Setting pressure so that ZnSnO2 (P4mm) has the wanted band gap

HSEsol calculations in VASP 6.6.1 are used to find the pressure at which ZnSnO2 (P4mm) has a band gap of 1.81 eV, to within 0.05 eV. Geometry relaxation was done separately, with r2SCAN+rVV10. The available settings are 0, 1.5, 3, 4.5 and 6 GPa, and no runs can be made at other values.

Run 1 at 0 GPa yields 2.24 eV. The first run used a setting at one end of the available range, and its value came out too high. Only settings on one side remain, so the next run uses 1.5 GPa. It gives 1.91 eV. Still short of the target. Going further, to 3 GPa, gives 1.64 eV. No available setting is within the tolerance. Between the neighbouring settings 1.5 GPa and 3 GPa the result passes 1.81 eV, but neither value is near enough. 1.5 GPa is closer and gives 1.91 eV. Drawing a straight line between the two results gives about 2.1 GPa as the crossing point.